Using PET-OMAD-S in UPET 0.3.1, we search for the share of Te replaced by S at which the volume per atom of KLiTe (P4/nmm) equals 27.063 Å³ to within 0.400 Å³. The calculations, however, can be carried out only at 0, 25, 50, 75 and 100 %, so any answer has to come from among these settings.

Starting at 0 %, we obtain 29.021 Å³. A value that is too high at an end of the range tells us which way to go, since settings exist on one side only. The next step is 50 %, and this run gives 25.326 Å³. If we draw a straight line through the last two results, it meets the target at roughly 26 %. We therefore run at 25 %, the closest setting available, and obtain 27.228 Å³. Since this is within the tolerance of the target, the search ends at this point.